The question for NiIrRu2 (P2/m) is this: at which pressure does its lattice parameter b come to 2.668 Å, within 0.003 Å? Calculations with PBE in GPAW 26.7.0 will tell us. Here the choice is limited: a run can be performed at 0, 5, 10 and 20 GPa, and at no other setting.

The first run, at 10 GPa, gives 2.654 Å.

So far the result is too low. Physics tells us that pressure usually shortens the lattice parameters, and following that hint we move to 0 GPa, where the value comes out at 2.681 Å.

If we draw a straight line through the last two results, it meets the target at roughly 4.8 GPa. We therefore run at 5 GPa, the closest setting available, and obtain 2.667 Å.

That falls within the tolerance, so no further runs are needed, and the search is complete after three runs.

The following table brings together the runs from the preceding discussion, arranged in the order in which they were done.

| pressure (GPa) | b (Å) |
|---|---|
| 10 | 2.654 |
| 0 | 2.681 |
| 5 | 2.667 |